Here we look for the pressure at which the lattice parameter c of Al4Te2SeS (P3m1) equals 15.88 Å, within 0.03 Å, based on PET-OMat-S+D3(BJ) calculations in UPET 0.3.1. Runs are available only at the following settings: 0, 0.5, 1 and 2 GPa.

The first calculation is done at 0 GPa and comes out at 16.40 Å.

Going to 0.5 GPa is the natural next step, because the value is too high and pressure usually shortens the lattice parameters. The run at 0.5 GPa gives 16.21 Å.

From a straight line through the two latest results, the target should be reached at roughly 1.37 GPa. At 1 GPa, the nearest setting available, the result is 16.08 Å.

A straight line through the last two runs reaches the target at about 1.77 GPa. The nearest available setting is 2 GPa, which gives 15.87 Å.

That is within the tolerance, so the search ends here.